**Search among crystals that contain germanium for a given minimum direct gap**

The aim was to find which of 11 crystals that contain germanium had a minimum direct gap of 2.5 eV, within 0.2 eV. The minimum direct gap was calculated with r2SCAN+rVV10 in VASP, one candidate at a time. The geometries used here came from an earlier relaxation with r2SCAN+D3(BJ). Each candidate was listed with its mean atomic mass, which was known beforehand.

| candidate | mean atomic mass (u) |
|---|---|
| GeSnSe4 (P2/m) | 84.5 |
| Zn2SiGeSe6 (R3) | 70.5 |
| Si3GeS8 (I-42m) | 34.4 |
| GeF4 (C2/c) | 29.7 |
| In2Ge4O11 (P-1) | 40.9 |
| TiGeTe6 (C2/m) | 110.8 |
| SiGeO4 (I4_1/a) | 27.5 |
| GeSeS (P2/m) | 61.2 |
| Ge3As2P (C2/m) | 66.5 |
| SiGeS4 (I4_1/a) | 38.2 |
| Al2Ge4O11 (P-1) | 30.6 |

Since earlier results for crystals that contain germanium had mostly paired a higher mean atomic mass with a smaller minimum direct gap, this relation was used to pick the next candidate. The search started with SiGeS4, for which the result was 1.8 eV. Since the value was below the target, the search moved to a lower mean atomic mass with SiGeO4, at 27.5 u, which gave 4.4 eV. A linear estimate through the last two results suggested a mean atomic mass near 35.3 u. The nearest remaining candidate, Si3GeS8 at 34.4 u, yielded 1.8 eV. From the last two results, a straight line gave a mean atomic mass of roughly 32.5 u for the target. Al2Ge4O11, with 30.6 u, was nearest among those left and gave 2.9 eV. The search ended without a match. From the results so far and the rule that guided the search, the wanted crystal was expected to have a mean atomic mass between 30.6 u and 34.4 u, but none of the untried candidates fell in that range. The closest result was that of Al2Ge4O11, at 2.9 eV.